The workflow calculates the maximum zone-centre phonon frequency without LO shift of 8 crystals of the CsCl type, one at a time. It stops when a result lies within 5.00 cm⁻¹ of 232.54 cm⁻¹. The calculations use vdW-DF-C09 in SIESTA.

For each candidate, the volume per atom is already known from earlier calculations. The table shows these values.

```json
[
  {"candidate": "RuSi", "volume per atom (Å³)": 12.487},
  {"candidate": "InAg", "volume per atom (Å³)": 20.371},
  {"candidate": "AgPb", "volume per atom (Å³)": 23.123},
  {"candidate": "AgSn", "volume per atom (Å³)": 21.619},
  {"candidate": "CoPt", "volume per atom (Å³)": 13.256},
  {"candidate": "WMo", "volume per atom (Å³)": 15.646},
  {"candidate": "MgAg", "volume per atom (Å³)": 17.767},
  {"candidate": "LiAg", "volume per atom (Å³)": 14.956}
]
```

The choice of candidates is guided by earlier results for crystals of the CsCl type. In these, the maximum zone-centre phonon frequency without LO shift is mostly lower when the volume per atom is larger. LiAg is calculated first. It gives 349.32 cm⁻¹. The value is too high. InAg is calculated next, because its volume per atom of 20.371 Å³ is larger. The result is 115.09 cm⁻¹. From the two latest results, a linear estimate puts the target at a volume per atom of 17.656 Å³. The next candidate is MgAg, whose volume per atom is 17.767 Å³. The calculation gives 232.33 cm⁻¹. The target of 232.54 cm⁻¹ is met by this crystal. The search stops after three runs.